At which strain along [100] under uniaxial stress does the maximum zone-centre phonon frequency without LO shift of Cu2SiS3 (Cmc2_1) reach 540.1 cm⁻¹, within 0.8 cm⁻¹? Calculations with PBEsol in the unnamed code answer this. Runs can only be done at -2, -1, 0, +1 and +2 %. Nothing in between is available.

A first run at 0 % gives a value of 542.3 cm⁻¹.

The value is above the target. To find the direction, a second run is made at +2 %, giving 533.8 cm⁻¹.

The runs at 0 % and +2 % fall on either side of the target. A run at +1 %, between the two, yields 538.2 cm⁻¹.

Neither 0 % nor +1 %, adjacent among the available settings, gives a result within the tolerance, although their results enclose 540.1 cm⁻¹. The closer of the two is +1 % with 538.2 cm⁻¹. A linear estimate places the crossing at about +0.5 %.